Search for a target ionisation energy among sheets that contain selenium

Among 9 sheets that contain selenium, the one with an ionisation energy of 5.329 eV, within 0.020 eV, is sought. Candidates are calculated one after another with SCAN, using VASP. The crystal structures were relaxed beforehand with PBE+D3(BJ), a different method from the one used for these values.

Earlier calculations give the following values of band gap for the candidates.

\begin{tabular}{lrr}
\hline
candidate & form & band gap (eV) \\
\hline
BiSbTeSe2 & 3 layers & 0.55 \\
MoSe2 & single layer & 1.65 \\
Bi2Te2Se & 3 layers & 0.43 \\
Sb4Te3Se3 & single layer & 0.71 \\
WTeSe & 4 layers & 0.74 \\
Sb2Se3 & single layer & 0.97 \\
InSe & single layer & 1.93 \\
As2Se3 & 3 layers & 0.83 \\
BiSbTe2Se & single layer & 0.89 \\
\hline
\end{tabular}

Previous results for sheets that contain selenium show band gap and ionisation energy rising together in most cases, those with a larger band gap having a higher ionisation energy. This was used to direct the search.

For the first candidate, InSe, the ionisation energy comes out as 6.253 eV. The value exceeds the target. The next candidate therefore has a smaller band gap: Sb2Se3, at 0.97 eV, which gives 5.347 eV. As the result lies within the tolerance, the search ended with this crystal.